## Dependence of the mean nearest-neighbour distance of CoRh (WC type) on thickness of a film with (11-20) faces

Calculations with PBEsol in VASP are used to determine the thickness of a film with (11-20) faces at which CoRh (WC type) has a mean nearest-neighbour distance of 2.4325 Å, within 0.0040 Å. Runs can be carried out at 3.9, 5.2, 6.5 and 7.9 Å, and at no other settings.

For the first run, at 3.9 Å, the value obtained is 2.3760 Å. Because the opening run at the extreme end of the range already produced a value below the target, the search could move in one direction only. At 5.2 Å the result was 2.4349 Å. With this value inside the tolerance, no further runs are needed.